I looked for the biaxial strain in the (0001) plane at which BaSrTi2O6 (R3m) has an in-plane stress of -3.2 GPa, within 0.7 GPa. The runs used PBEsol in VASP 6.6.1. The calculations can only be done at -2, -1, +1 and +2 %, so those are the values to pick from.

At +1 %, the result was 3.4 GPa. The value so far is too high. We know that more stretching needs more tensile stress. So I tried -2 % next. It gives -7.7 GPa. A straight line through the last two runs reaches the target at about -0.8 %. The nearest available setting is -1 %. It gave -3.7 GPa. This lies within the tolerance of the target. The search took three runs.

Below is each run I described, in the same order.

```
strain (%)  in-plane stress (GPa)
1                             3.4
-2                           -7.7
-1                           -3.7
```